At which biaxial strain in the (0001) plane does the mean nearest-neighbour distance of Ni4Si3Ge (R3) reach 2.384 Å, within 0.001 Å? This section answers the question with PBE calculations in GPAW. You may choose only among -1, -0.5, 0, +0.5 and +1 %, since no other settings can be run.

The search begins with a run at 0 %, which gives 2.388 Å. At this point the value is too high. It is known that stretching a crystal usually moves its atoms apart, so the search moves to −0.5 %. The result there is 2.384 Å. This is within the tolerance, so the search ends after two runs.